### The surface energy of films with (010) faces that contain ruthenium and a search for a target value

Using SevenNet 0.13.0 with SevenNet-l3i5, the surface energy is calculated for one candidate at a time, to find which of 11 films with (010) faces that contain ruthenium has a value of 2.729 J/m², within 0.070 J/m². The table below lists the mean nearest-neighbour distance of each candidate, taken from earlier calculations.

| candidate | crystal structure | film | mean nearest-neighbour distance (Å) |
|---|---|---|---|
| RuWO4(010) | Cmmm | 10.3 Å | 1.98 |
| Ir3RuO8(010) | Cmmm | 9.5 Å | 1.96 |
| Ru2AsP(010) | Pmc2_1 | 6.5 Å | 2.25 |
| Co5NiRu(010) | Cm | 5.1 Å | 2.32 |
| PtRu2(010) | Immm | 9.6 Å | 2.67 |
| NiRuGe2(010) | Pmn2_1 | 17.0 Å | 2.42 |
| NbRuO4(010) | Cmmm | 9.9 Å | 2.00 |
| Al6CoNi3Ru2(010) | Cmmm | 12.5 Å | 2.48 |
| NiRuSiGe(010) | Pmn2_1 | 5.5 Å | 2.40 |
| RuGeO4(010) | Cmmm | 9.5 Å | 1.91 |
| RhRu3(010) | Pmmn | 8.6 Å | 2.61 |

The choice of candidates was guided by a trend seen in earlier results for films with (010) faces that contain ruthenium: those with a larger mean nearest-neighbour distance mostly have a higher surface energy.

1. Starting with RhRu3(010), the surface energy comes out as 2.335 J/m².
2. The value is too low. The next choice is therefore PtRu2(010), which has a larger mean nearest-neighbour distance of 2.67 Å, and its result is 2.679 J/m².

With this value inside the tolerance, this crystal is the one that was looked for.